# Adjusting the pressure to reach a required density of Nb4MoN5 (R-3m)

A density of 8.85 g/cm³, within 0.02 g/cm³, is targeted for Nb4MoN5 (R-3m) by varying the pressure. All runs were made in the unnamed plane-wave code with PBEsol. It should be kept in mind that calculations are possible at 0, 5, 10 and 20 GPa and at no other settings.

The first run, at 0 GPa, gives 8.60 g/cm³. The value so far is too low. Since pressure raises the density, the next run uses 10 GPa, which gives 8.84 g/cm³. That lies within the tolerance, and no further runs were needed.